At which biaxial strain in the (0001) plane does Ga2PN (P3m1) reach a mean nearest-neighbour distance of 2.083 Å, within 0.001 Å? Runs with MACE-MPA-0 in MACE answer this. Runs are possible only at -1.5, -1, -0.5 and 0 %.

Run 1: -1.5 %, result 2.080 Å.

As stretching a crystal usually moves its atoms apart, a value that is too low calls for a step toward -1 %. That run gives 2.083 Å. This is within tolerance of the target, so the search ends.